# The density of NbWSi2Ge2 (C2/m) as a function of biaxial strain in the (001) plane: locating the target

We want the biaxial strain in the (001) plane at which the density of NbWSi2Ge2 (C2/m) comes to 8.738 g/cm³, give or take 0.020 g/cm³, and we are finding it with r2SCAN in VASP. The available settings are -1.6, -0.8, 0, +0.8 and +1.6 %, and nothing in between can be run.

At -0.8 %, the starting point, the result is 9.046 g/cm³.

Our current value is too high, and stretching a crystal usually lowers its density. That tells us which side to search, so the next setting was 0 %, giving 8.950 g/cm³.

From the last two points, a straight line hits the target at roughly +1.77 %. The closest setting on offer is +1.6 %, with a result of 8.747 g/cm³.

That result falls inside the tolerance, which completes the search.